Among 13 crystals that contain arsenic, we seek a crystal whose maximum atomic spin moment equals 0.74 μB to within 0.09 μB. Candidates are calculated one after the other with PBE, using SIESTA 5.4.2.

The density of states near the Fermi level of each candidate is known from earlier calculations and is listed in the following table.

\begin{tabular}{lr}
\hline
candidate & DOS within 0.2 eV of the Fermi level (states/eV per atom) \\
\hline
BaMn2As2 (I4/mmm) & 0.696 \\
Co4GeAs (P-6m2) & 0.924 \\
CaCo2As2 (I4/mmm) & 0.553 \\
Fe6SnAs (P-6m2) & 0.579 \\
BaCoCuAs2 (I-4m2) & 0.818 \\
La2AlCo2As (P4mm) & 0.651 \\
BaNi2AsP (P4mm) & 0.770 \\
LiMnAs (P4/nmm) & 0.516 \\
SrCoNiAs2 (I-4m2) & 0.834 \\
NaFeAs (P4/nmm) & 0.689 \\
Y2AlCo2As (P4mm) & 0.856 \\
Fe3Co3AsP2 (Pm) & 0.673 \\
MnNiAs2 (P-3m1) & 0.594 \\
\hline
\end{tabular}

The selection relies on a trend found earlier for crystals that contain arsenic: a higher density of states near the Fermi level mostly accompanies a smaller maximum atomic spin moment.

The first candidate is LiMnAs, whose maximum atomic spin moment comes out as 1.92 μB. This is too high, so a crystal with a higher density of states near the Fermi level is taken next: Fe3Co3AsP2, with a density of states near the Fermi level of 0.673 states/eV per atom. It gives 2.25 μB. The rule of thumb fails for Fe3Co3AsP2, whose result moved away from the target. Factors other than the density of states near the Fermi level evidently contribute, and further candidates are examined. Since the value is too high, the search moves to a higher density of states near the Fermi level and takes Y2AlCo2As (0.856 states/eV per atom), which yields 0.32 μB. The last two results, connected by a straight line, point to a density of states near the Fermi level of about 0.816 states/eV per atom. The next candidate is therefore BaCoCuAs2, whose density of states near the Fermi level of 0.818 states/eV per atom is closest. Its result is 0.74 μB. The crystal sought has thereby been found, after four runs in total.